CsRb3Se6 (Cm): mean nearest-neighbour distance against biaxial strain in the (001) plane

The biaxial strain in the (001) plane giving CsRb3Se6 (Cm) a mean nearest-neighbour distance of 2.7994 Å (within 0.0020 Å) is sought. Each run uses PBEsol in VASP 6.6.1. Runs are available only at -4.5, -3, -1.5 and 0 %.

Run 1, at 0 %: 2.8183 Å. Because stretching a crystal usually moves its atoms apart, a value that is too high calls for a step toward -3 %. Run at -3 %: 2.7985 Å. That meets the tolerance. No further runs needed. Interpolation between the bracketing runs gives about -2.86 % for 2.7994 Å.